Runs with r2SCAN+D3(BJ)-ATM in the unnamed plane-wave code are made on 10 crystals of space group C2/m, one candidate at a time, to find one with a minimum optical phonon frequency of 134.16 cm⁻¹ to within 4.00 cm⁻¹.

Values of volume per atom already calculated for the candidates:

```
candidate,volume per atom (Å³)
ZrHf2S6,22.691
CaC2,15.958
AlGaO3,9.956
MgSiO3,9.886
BaC2,23.157
AlCl3,22.360
Sc4AlN5,10.720
ZnCd2C3N6,12.178
Nb2O5,13.957
Sc4InN5,11.544
```

Among crystals of space group C2/m, a larger volume per atom has mostly gone with a lower minimum optical phonon frequency in earlier results. The search uses this as a guide. First up is ZnCd2C3N6, which gives 85.58 cm⁻¹. Since that is too low, MgSiO3 is run next for its smaller volume per atom (9.886 Å³). It gives 156.42 cm⁻¹. By a linear estimate the target sits at a volume per atom of about 10.606 Å³, so the next candidate is Sc4AlN5, with 10.720 Å³, the nearest of those left. Result: 202.38 cm⁻¹. Sc4AlN5 does not follow the rule of thumb: its result is further from the target. Volume per atom alone is not enough to guide the choice, and we go on. Since that is too high, Sc4InN5 is run next for its larger volume per atom (11.544 Å³). It gives 134.53 cm⁻¹. This is the crystal we were looking for, so the search stops here.